For AlP (zinc blende), runs with PBEsol in GPAW were used to locate the share of Al replaced by Ga that gives a volume per atom of 20.598 Å³ ± 0.004 Å³. The search is restricted to the computed settings, namely 0, 25, 50, 75 and 100 %.

The first run, at 25 %, gives 20.552 Å³.

Being too low, the result calls for a second run. With no direction known from one run, 50 % is chosen, giving 20.575 Å³.

A linear estimate from the last two results places the target near 75 %. The closest setting, 75 %, gives 20.596 Å³.

The result is close enough to 20.598 Å³, so no further runs are needed. The search took three runs.